Identification of a crystal of prescribed elastic constant C12 among crystals that contain strontium

Which of 16 crystals that contain strontium has an elastic constant C12 of 35.26 GPa, within 3.00 GPa? The elastic constant C12 is calculated with SevenNet-l3i5 in SevenNet, one candidate at a time. The table below lists the candidates together with their formation energy, as obtained in earlier calculations.

| candidate | structure | formation energy (eV/atom) |
|---|---|---|
| Sr3Ti2NbO9 | P4/mmm | −3.02 |
| Sr4CaO5 | I4/m | −2.76 |
| BaSrHf2O6 | P4/mmm | −3.38 |
| Sr2GePbO6 | Fm-3m | −1.90 |
| BaSrAs | I4/mmm | −0.83 |
| SrHf2SnO6 | P4/mmm | −2.89 |
| BaSrIrO4 | I4mm | −1.89 |
| BaSrIN | R3m | −1.12 |
| SrSnF4 | R-3m | −3.12 |
| BaSrZr2O6 | Fm-3m | −3.21 |
| Sr3ZrTi2O9 | P-3m1 | −3.16 |
| BaSr2Hf3O9 | P4/mmm | −3.37 |
| BaSrTiSnO6 | P4/mmm | −2.64 |
| SrMg2Bi2 | P-3m1 | −0.56 |
| Sr2NiCuSb2 | P-6m2 | −0.69 |
| Sr2ScNbO6 | P4/mmm | −3.02 |

Earlier results for crystals that contain strontium show that a higher formation energy mostly goes with a lower elastic constant C12. This is used to guide the choice of candidates. For BaSrTiSnO6, the first candidate, an elastic constant C12 of 86.22 GPa is calculated. Too high a value calls for a higher formation energy, and Sr2NiCuSb2, with −0.69 eV/atom, is calculated next, yielding 58.85 GPa. The value exceeds the target. Next, SrMg2Bi2 is chosen for its higher formation energy (−0.56 eV/atom), and 26.42 GPa is obtained. On the basis of the results obtained and the rule by which the search was guided, the wanted crystal is expected to have a formation energy between −0.69 eV/atom and −0.56 eV/atom. No untried candidate falls within this range, and the search is therefore closed without a match. The closest result, 26.42 GPa, was obtained for SrMg2Bi2.